The search looks for the thickness of a film with (100) faces that brings the net spin moment per atom of Co2C (Pnnm) to 0.31 μB within 0.01 μB, using PBEsol calculations in GPAW. Runs are possible only at 4.3, 6.5, 8.6 and 10.8 Å.

A first run at 10.8 Å yields 0.23 μB.
Result of the first run, at the edge of the range: too low. The search therefore moves to the only side left and runs 6.5 Å, obtaining 0.31 μB.
That is close enough to 0.31 μB, and no further runs are made.